Which pressure gives ZnPbTe2 (R-3m) a density of 7.54 g/cm³, to within 0.01 g/cm³? We find out by calculating with SevenNet-0 in SevenNet. Here the calculations cover 0, 0.5, 1 and 1.5 GPa and no other settings.

The first run, at 1.5 GPa, gives 7.70 g/cm³.

Right now we are too high. Here the physics helps: pressure raises the density. That points us to 1 GPa, which gives 7.62 g/cm³.

We take a linear estimate through the last two runs: about 0.50 GPa. The nearest available setting, 0.5 GPa, gives 7.54 g/cm³.

That falls inside the tolerance around the target, and we are done after three runs.